**Search for a target formation energy among crystals of four elements**

The search covers 10 crystals of four elements, with the goal of a formation energy of -0.922 eV/atom to within 0.100 eV/atom. Candidates are calculated one by one with MACE-MPA-0 as implemented in MACE. The following table summarizes the mean nearest-neighbour distance of the candidates, as obtained in earlier calculations.

```
candidate,mean nearest-neighbour distance (Å)
TiTaNbN3 (I4mm),2.1155
LiPb2BiO6 (P4/mmm),2.2866
ZrTiGe2O6 (I4mm),1.9704
Sr2ZrHfO6 (I4/m),2.2001
ZrWSn2S8 (C2/m),2.5062
HfSiGe2O8 (Pmmm),1.8844
TaNb2WC4 (Pmm2),2.2371
Al5Sb2As2P (Cm),2.4783
ZrHfSiO6 (P3m1),2.0097
TaNb4CN4 (P3m1),2.2279
```

Earlier results for crystals of four elements indicate that the mean nearest-neighbour distance and the formation energy mostly rise together. Candidates with a larger mean nearest-neighbour distance are therefore expected to have a higher formation energy.

The first calculation is made for Sr2ZrHfO6 and yields -3.472 eV/atom. The result lies below the target, so the search turns to ZrWSn2S8, whose mean nearest-neighbour distance of 2.5062 Å is larger. Its calculated value is -0.678 eV/atom. Drawing a straight line through the two most recent results points to a mean nearest-neighbour distance near 2.4795 Å. Among the crystals left, Al5Sb2As2P, at 2.4783 Å, is nearest, and its result is -0.353 eV/atom. The result for Al5Sb2As2P moved away from the target, against the rule of thumb, so the mean nearest-neighbour distance is not the only factor that matters. The search continues. Since the result is above the target, a crystal with a smaller mean nearest-neighbour distance is chosen next. This is LiPb2BiO6, whose mean nearest-neighbour distance is 2.2866 Å, and its result is -0.965 eV/atom. Since this result is within the tolerance of the target value, the search among the candidates is complete.